We searched for the share of Si replaced by Ge that brought the mean nearest-neighbour distance of Si5SnC6 (Cm) to 1.989 Å, within 0.004 Å, using r2SCAN calculations in GPAW. The available settings were 0, 20, 60, 80 and 100 %, and no runs were made at other values.

A first run was made at 60 %. It gave 1.933 Å.

This came out too low, but one run alone did not show the direction, so a second run followed at 100 %, giving 1.987 Å. The value fell within the tolerance around the target of 1.989 Å, which ended the search.